Calculations with PBEsol in GPAW are used to determine the biaxial strain in the (10-10) plane at which the mean nearest-neighbour distance of Ge (P6_3/mmc) comes to 2.468 Å, within a tolerance of 0.001 Å. A run is possible at each of 0, +1.2, +2.4 and +3.6 %, and these are the only settings we can use.

A first calculation at 0 % returns 2.459 Å. The result up to this point is too low. It is known that stretching a crystal usually moves its atoms apart, so the setting has to be shifted accordingly, and with +2.4 % the calculation gives 2.469 Å. The result is close enough to the target value of 2.468 Å to fall within the tolerance, and the search is complete after two runs. The runs, interpolated, put the setting for exactly 2.468 Å at approximately +2.16 %.